The question is which of 9 crystals of space group I-42m has a band gap of 1.489 eV, within 0.090 eV. The band gap was calculated for one candidate at a time, with HSE06@PBE in GPAW. Structural relaxation was carried out separately, with PBE, prior to these calculations. Each candidate's mean atomic mass, which was available beforehand, is given below.

```
candidate	mean atomic mass (u)
Li3PTe4	70.27
Cs3NbO8	51.64
Na3NbO8	24.16
Li2ZnSnS4	40.78
K3NbO8	28.18
Rb3NbO8	39.78
SrZr2PbO6	57.33
LiLaSn2O6	47.93
NaLaSn2O6	49.53
```

Among crystals of space group I-42m, a higher mean atomic mass has generally gone together with a smaller band gap in earlier results. The selection here is guided accordingly.

For the first candidate, Na3NbO8, the band gap comes out as 5.121 eV. Since the result is above the target, I chose a crystal with a higher mean atomic mass, namely SrZr2PbO6 (57.33 u), which gave 4.620 eV. The value is too high. Moving to a higher mean atomic mass, the next candidate was Li3PTe4, with 70.27 u, and it gave 1.500 eV. This crystal is therefore the one that was sought.